Calculations with HSE12s in VASP 6.6.1, done for one candidate at a time, are used to find which of 8 crystals that contain lead has a volume per atom of 11.6 Å³, within 0.9 Å³. Below, each candidate appears with its known mean atomic mass.

```
candidate,structure,mean atomic mass (u)
HfPbO3,R3m,86.74
PbZrO3,R3m,69.28
BaSrPb4,P2/m,175.62
SrPb2,CdI2 type,167.34
BaSrPb4,P2_1/m,175.62
PbTiO3,R3m,60.61
SnPbO3,R3m,74.78
BaPb2,CdI2 type,183.91
```

Earlier results for crystals that contain lead show that those with a higher mean atomic mass mostly also have a larger volume per atom. This guides the choice of candidates.

A first calculation, for BaPb2, yields a volume per atom of 37.8 Å³. With the value above the target, PbZrO3 is tried next for its lower mean atomic mass of 69.28 u. The result is 14.5 Å³. For PbTiO3, chosen for its lower mean atomic mass of 60.61 u after a result that was too high, the calculation gives 12.2 Å³. This is the crystal that was looked for, and the search ends here.